**Memo: effective electron mass requirement and candidate selection among crystals of four elements**

Question: which of 13 crystals of four elements has an effective electron mass of 0.592 mₑ, within 0.030 mₑ? The effective electron mass is calculated for one candidate at a time with AM05 in VASP 6.6.1. Earlier calculations give the minimum direct gap for every candidate, as listed below.

| candidate | structure | minimum direct gap (eV) |
|---|---|---|
| ScAl4BN6 | P3m1 | 2.36 |
| BaZr2SnO6 | Pmm2 | 2.89 |
| Si2GeSnO8 | Imm2 | 2.54 |
| LiZr2BiO6 | P4/mmm | 2.41 |
| LaYAl2O6 | Imm2 | 4.15 |
| LuScAl2O6 | I-42m | 3.08 |
| BaZrAl2O6 | P4/mmm | 2.14 |
| Ga2CuPS2 | I-4m2 | 0.49 |
| CaSnBi2O6 | R-3 | 2.81 |
| LuYAl2O6 | P4/mmm | 3.57 |
| Y2AlIn3N6 | Cm | 0.66 |
| ScPb2SbO6 | Fm-3m | 2.73 |
| LaScAl2O6 | P4/mmm | 2.19 |

Among crystals of four elements, a larger minimum direct gap has mostly gone with a larger effective electron mass in earlier results, and the search uses this as a guide. Starting with ScAl4BN6 gives an effective electron mass of 0.756 mₑ. The value is above target. A smaller minimum direct gap should help, so BaZrAl2O6 (minimum direct gap 2.14 eV) was run next and gives 0.599 mₑ. Since this crystal fits, the search stops after two runs.